How I found the biaxial strain in the (100) plane for a chosen maximum atomic spin moment in VSnSe2S2 (Pm)

At what biaxial strain in the (100) plane does VSnSe2S2 (Pm) reach a maximum atomic spin moment of 0.54 μB, within 0.01 μB? I worked it out with LDA calculations in GPAW 26.7.0. The crystal structures come from a prior rev-vdW-DF2 relaxation. Keep in mind that I can only compute at 0, +1.5, +3 and +4.5 %.

I started at +3 % and got 0.48 μB.

That is too low, and one run doesn't tell me which way to go, so I made a second run at +1.5 %. It gives 0.51 μB.

The straight line through the last two results hits the target around 0.0 %. The closest setting is 0 %, and that gives 0.54 μB.

That meets the target within the tolerance, after three runs.

For reference, this is the full list of runs, in the order they were done.

<table>
<tr><th>strain (%)</th><th>max. spin moment of an atom (μB)</th></tr>
<tr><td>3</td><td>0.48</td></tr>
<tr><td>1.5</td><td>0.51</td></tr>
<tr><td>0</td><td>0.54</td></tr>
</table>